Among 8 crystals of space group R-3m that contain tungsten, we look for an electron mean free path at 300 K of 21.95 nm, allowing a tolerance of 0.60 nm. The electron mean free path at 300 K is computed with PBEsol in the unnamed plane-wave code, one candidate at a time.

The Drude plasma energy of each candidate is known from earlier calculations and is listed in the following table.

```
candidate  Drude plasma energy (eV)
W3Mo2                         7.929
TiW4                          5.637
Re2W3                         7.938
NbW4                          7.236
Nb2W3                         6.986
W4Mo                          7.767
WB2                           6.740
Ta2W3                         6.197
```

In crystals of space group R-3m that contain tungsten, as earlier results show, those with a higher Drude plasma energy mostly have a shorter electron mean free path at 300 K. The search is directed accordingly.

1. A first calculation for Re2W3 yields 4.81 nm.
2. With the result below the target, we continue with TiW4, whose Drude plasma energy is lower at 5.637 eV. It gives 22.00 nm.

This crystal is therefore the one that was sought, and the search ends after two runs.